At which share of Ta replaced by Sn does the lattice parameter b of Ta2O5 (Cmmm) come to 13.0642 Å, within 0.0040 Å? This was determined from r2SCAN calculations in the unnamed code. Only a fixed set of settings can be used for the runs, namely 0, 8.33, 12.5 and 25 %.

A first calculation was made at 0 %, giving 13.0335 Å. The first run was made at an extreme of the available settings, and its result was too low. Only settings on one side therefore remain, so 8.33 % was tried next. This gave 13.0651 Å. The result is close enough to the target of 13.0642 Å, and two runs were needed in total. If the runs are interpolated, exactly 13.0642 Å corresponds to about 8.09 %.